Tuning the mean nearest-neighbour distance of Ge2Sn3 (Cm) by share of Ge replaced by Si

The question is at which share of Ge replaced by Si the mean nearest-neighbour distance of Ge2Sn3 (Cm) reaches 2.63 Å, within 0.01 Å. I answer it with PBEsol calculations in GPAW. I can run the calculations only at the following settings: 0, 25, 50, 87.5 and 100 %.

I start at 25 %. The result is 2.61 Å. This is too low. With only one run, I cannot tell which way to go, so I try 87.5 % next. It gives 2.57 Å. I reverse the direction and run at 0 %. It yields 2.63 Å. That meets the target of 2.63 Å within the tolerance, and the search ends after three runs.